The question is at which pressure the mean nearest-neighbour distance of Ni3Sn4 (C2/m) reaches 2.606 Å, within 0.002 Å. It is answered by calculations with SevenNet-0 in SevenNet 0.13.0. At settings other than 0, 1.5, 3 and 6 GPa, no runs could be done.

Starting at 0 GPa, one obtains 2.617 Å. It is known that pressure usually brings the atoms closer together. With the current value too high, the search therefore moves to 1.5 GPa, where the result is 2.605 Å. The deviation from the target is now within the tolerance, and the search is concluded. The interpolated setting for exactly 2.606 Å is about 1.38 GPa.